Films that contain aluminium screened by electron affinity

Task: among 10 films that contain aluminium, find one with an electron affinity of 4.46 eV (tolerance 0.05 eV). Method: rev-vdW-DF2, in CP2K, one candidate per run. Before these calculations, the structures had been relaxed with PBEsol. Band gap of the candidates, from earlier calculations:

```
candidate          crystal structure    film  band gap (eV)
AlGaIn3P5(010)                  Imm2   4.0 Å           1.61
Al2AsP(11-20)                    R3m   5.9 Å           0.31
Al2Ga3Sb4As(010)                  Cm   8.6 Å           0.68
Al2GaAs2P(11-20)                P3m1   4.0 Å           1.90
ScAlN2(010)                       Cm  15.4 Å           1.88
Al3InSb3As(11-20)                R3m  13.0 Å           0.37
Al2SbAs(11-20)                  P3m1   8.4 Å           1.33
InAlN2(110)                    I-42d  10.0 Å           1.01
Ga3AlN4(11-20)                  P3m1   6.3 Å           1.99
BaAl2Te4(100)                   I422   4.2 Å           1.96
```

Trend for films that contain aluminium from earlier results: larger band gap, mostly smaller electron affinity. The candidates are chosen accordingly. For AlGaIn3P5(010), the first candidate, the electron affinity is 4.01 eV. Below the target, so the choice moves to a smaller band gap. Al2SbAs(11-20) (1.33 eV) gives 3.83 eV. Against the rule of thumb, Al2SbAs(11-20) moved the result away from the target. Band gap alone does not decide, and the search goes on. Since the last result is too low, the next candidate has a smaller band gap: Al2Ga3Sb4As(010), at 0.68 eV, giving 4.05 eV. Too low, so a crystal with a smaller band gap is next: Al2AsP(11-20), with band gap 0.31 eV. It gives 5.30 eV. A straight line through the last two results puts the target at a band gap of about 0.56 eV. Nearest among those left: Al3InSb3As(11-20) (0.37 eV), which gives 4.43 eV. The result matches the target 4.46 eV, so this is the crystal looked for. The search stops after five runs.